### Finding the strain along [001] under uniaxial stress that gives CaSiO3 (cubic perovskite) a chosen mean nearest-neighbour distance

The strain along [001] under uniaxial stress is adjusted until the mean nearest-neighbour distance of CaSiO3 (cubic perovskite) lies within 0.0010 Å of 1.9226 Å. Each run uses PBEsol+D3 as implemented in SIESTA 5.4.2. The calculations are available only at the following settings: -4.5, -3, -1.5 and 0 %.

Starting at 0 %, the calculation returns 1.9331 Å.

The value obtained so far was too high. It is known that stretching a crystal usually moves its atoms apart. The next run therefore used -1.5 %, on the side this points to. It gave 1.9229 Å.

This value is within the tolerance. The search ends after two runs.